At which share of S replaced by Se does the formation energy of BiSbS3 (single layer) reach -0.2857 eV/atom, within 0.0040 eV/atom? Calculations with LDA in CP2K answer this. Only the settings 0, 33.3, 50, 83.3 and 100 % are available for a run, and the search stays within them.

The search begins at 50 %, which gives -0.2546 eV/atom. Too high, and with only one run we cannot yet choose a direction. At 100 %, the second run yields -0.2260 eV/atom. We reverse direction, because the last step increased the distance to the target. At 33.3 % we get -0.2848 eV/atom. The result falls within the tolerance, which completes the search.

The table lists each of these runs in turn, from first to last.

```
share replaced (%)  formation energy (eV/atom)
50                                     -0.2546
100                                    -0.2260
33.3                                   -0.2848
```